This search looks for the shear strain ε_xy that brings the band gap of BeSe (zinc blende) to 2.28 eV within 0.01 eV. All runs use PBEsol in the unnamed code. We can run the calculations at 0, +0.29, +0.57, +0.86, +1.14, +1.43, +1.71 and +2 %, and at no other settings.

Starting at +0.86 %, the calculation gives 2.39 eV. Next comes +1.14 %, because the value is too high and one run alone does not tell which way to go. This gives 2.35 eV. The linear estimate through the last two points is about +1.63 %. At +1.71 %, the nearest setting available, the result is 2.28 eV. Here the result falls within the tolerance around the target 2.28 eV, and the search ends.

For reference, all runs carried out so far are collected here in the order they were made.

| strain (%) | band gap (eV) |
|---|---|
| 0.86 | 2.39 |
| 1.14 | 2.35 |
| 1.71 | 2.28 |